The aim of this numerical experiment is to find the biaxial strain in the (001) plane at which the minimum direct gap of ZrHfO4 (Cmmm) reaches 3.56 eV, within 0.01 eV, using PBE calculations in VASP. Only the settings 0, +0.5, +1 and +1.5 % are admissible in the runs, which means that the search proceeds over these values alone.

At 0 %, the starting point of the search, the result is 3.59 eV. With the first run placed at the outermost setting and its result above the target, every remaining candidate lies on one side. The next step is +1 %, and it gives 3.51 eV. The linear estimate from the last two runs places the target at roughly +0.37 %, so the next run is made at +0.5 %, the nearest setting available. It gives 3.55 eV. This lies within the tolerance around the target of 3.56 eV, so the search ends here after three runs.